Picking a crystal by its ionisation energy: a look at sheets that contain indium

Out of 8 sheets that contain indium, which one comes to an ionisation energy of 4.99 eV, within 0.02 eV? We check the candidates one after another with LDA in SIESTA. Before these calculations, the structures had been relaxed with r2SCAN+D3(BJ). The table below collects the band gap of each candidate, taken from earlier calculations.

| candidate | form | band gap (eV) |
|---|---|---|
| InSe | 4 layers | 1.268 |
| InTe | 3 layers | 0.709 |
| GaInSe2 | 2 layers | 0.985 |
| In2Se3 | 2 layers | 0.786 |
| InSb2S4Cl | single layer | 1.406 |
| In6Se5S | single layer | 1.548 |
| In2TeSe | single layer | 1.369 |
| In2SeS | 2 layers | 1.114 |

Earlier results for sheets that contain indium offer a useful guide: those with a larger band gap mostly have a higher ionisation energy as well.

In2Se3 goes first, and its ionisation energy comes out at 5.64 eV. The value lies above the target. A crystal with a smaller band gap should help, so InTe (0.709 eV) is next, giving 5.00 eV. That matches the target of 4.99 eV, so this crystal is the one the search was after.